This section seeks the share of In replaced by Al at which MgIn2S4 (spinel) attains a volume per atom of 22.04 Å³, to within 0.20 Å³, using PBE as implemented in VASP. Calculations are available only at 0, 25, 50, 75 and 100 %, so the answer can be given only in terms of these settings.

At 100 %, the initial run produces 19.15 Å³.

The opening run used a setting at the limit of the range, and its value turned out to be too low. This left only one side of the range open, so the search moved on to 50 %, where the value was 21.06 Å³.

Drawing a straight line through the two most recent runs places the target at roughly 24 %, so the next run is made at the nearest available setting, 25 %, and gives 22.04 Å³.

Since this agrees with the target of 22.04 Å³ within the tolerance, no further runs are needed.